Which of 12 crystals that contain oxygen has an effective electron mass of 0.301 mₑ, within 0.020 mₑ? We calculate the effective electron mass with PBE+D3 in GPAW 26.7.0, one candidate after another. For the structures, we rely on a prior relaxation with PBEsol.

For each candidate, the minimum direct gap is already known from earlier calculations:

```
candidate  structure  minimum direct gap (eV)
BiAsO4           I-4                    3.390
Si3N2O3       Cmc2_1                    3.301
Si3CO8            C2                    6.044
Ge3N2O3       Cmc2_1                    1.367
Mg2ZnCdO4       P3m1                    0.947
GeSn3O8         C2/m                    1.019
Si3GeO8           C2                    4.852
TlAsO4           I-4                    2.142
Ca4Sb2O       I4/mmm                    1.163
Si3GeO8         C2/m                    3.922
AlGa2InO6         R3                    2.903
SnO2        I4_1/amd                    1.726
```

Earlier results establish a rule that holds for crystals that contain oxygen: the minimum direct gap and the effective electron mass mostly rise together. This rule steers the search.

We begin with SnO2, which gives 0.222 mₑ. The value falls short of the target, so we move to AlGa2InO6, whose minimum direct gap of 2.903 eV is larger. It gives 0.248 mₑ. The last two results, joined by a straight line, point to a minimum direct gap of about 5.302 eV. Among the candidates left, Si3GeO8 (C2) with 4.852 eV is nearest, and its result is 0.596 mₑ. From a linear estimate through the last two results, the target lies at a minimum direct gap of about 3.200 eV. The closest remaining crystal, Si3N2O3 (3.301 eV), gives 0.595 mₑ. None of the untried candidates has a minimum direct gap between 2.903 eV and 3.301 eV, the range in which the results so far and the search rule place the wanted crystal. The search therefore ends after four runs without finding it. The closest value belongs to AlGa2InO6, at 0.248 mₑ.